This search concerned the biaxial strain in the (0001) plane needed for In2CuSnO6 (P-6m2) to reach an in-plane stress of 3.514 GPa, within 0.400 GPa. The in-plane stress was calculated with MACE-MPA-0, using MACE. Runs were possible at -1.6, -0.8, +0.8 and +1.6 % and at no intermediate or further settings.

The first run, at +0.8 %, gave 1.830 GPa. At this stage the result was too low. It is known that more stretching needs more tensile stress, so the search moved to +1.6 %. There the value was 3.544 GPa. The search was therefore finished, having reached 3.514 GPa within the tolerance. According to an interpolation between the runs, exactly 3.514 GPa corresponded to about +1.586 %.